# BiClO (P4/nmm): maximum zone-centre phonon frequency without LO shift against strain along [110] under uniaxial stress

Problem: find the strain along [110] under uniaxial stress for which the maximum zone-centre phonon frequency without LO shift of BiClO (P4/nmm) equals 457.7 cm⁻¹ within a tolerance of 1.0 cm⁻¹. Calculations use MACE-MPA-0+D3(BJ) in MACE 0.3.16. Consider only 0, +1.5, +3 and +4.5 %, since runs at any other setting are not possible here.

The first run, at 0 %, gives 474.3 cm⁻¹. The first value is too high, and it was obtained at an end of the range. Only one direction is left. Setting +3 % gives 457.2 cm⁻¹. The result is within the tolerance of the target value, so no further run is needed. The search took two runs. An interpolation between the calculated points places an exact 457.7 cm⁻¹ at roughly +2.91 %.